At what biaxial strain in the (010) plane does W2MoSi6 (C2/m) have a maximum zone-centre phonon frequency without LO shift of 451.88 cm⁻¹, to within 2.00 cm⁻¹? I find out with calculations in the unnamed code, using PBEsol. Calculations can be done at -1, -0.5, 0, +0.5 and +1 % and at no other settings.

A first calculation at 0 % yields 444.60 cm⁻¹. Too low. To find the direction I need a second point, and at -0.5 % I obtain 452.95 cm⁻¹.

This result lies close enough to 451.88 cm⁻¹, and the search ends after two runs. The runs, interpolated, place the exact value 451.88 cm⁻¹ near -0.436 %.